A band gap of 1.26 eV, within 0.04 eV, is sought among 11 crystals of three elements. For this purpose, the candidates are calculated individually with GPAW at the HSE06@PBE level. Prior to these calculations, all structures had been relaxed with r2SCAN+rVV10.

The table below summarizes the mean atomic mass of each candidate, which does not need to be calculated.

```
candidate	mean atomic mass (u)
GeSn3O4 (Cm)	61.6
IrTe6Br3 (R-3c)	119.8
Ge4Se3S (Pm)	69.9
Ge4Se3S (Cm)	69.9
GeSnO2 (P4/nmm)	55.8
W2Te3Se (P3m1)	138.2
InBN2 (Aem2)	38.4
WMoO6 (Pm)	47.0
HgPbSe2 (Cm)	141.4
W2MoTe6 (P3m1)	136.6
W2MoO6 (P3m1)	62.2
```

The choice of the next candidate was guided by earlier results for crystals of three elements, according to which the band gap mostly falls as the mean atomic mass rises.

A first calculation is performed for WMoO6 and yields a band gap of 3.12 eV. With the result above the target, HgPbSe2 is selected next for its higher mean atomic mass of 141.4 u. This yields 1.05 eV. Assuming a linear relation between the last two points, the target corresponds to a mean atomic mass of roughly 131.8 u. Among the candidates left, W2MoTe6 is closest at 136.6 u, and it yields 1.25 eV. As this value lies within the tolerance of the target, the search among the crystals was concluded with this candidate.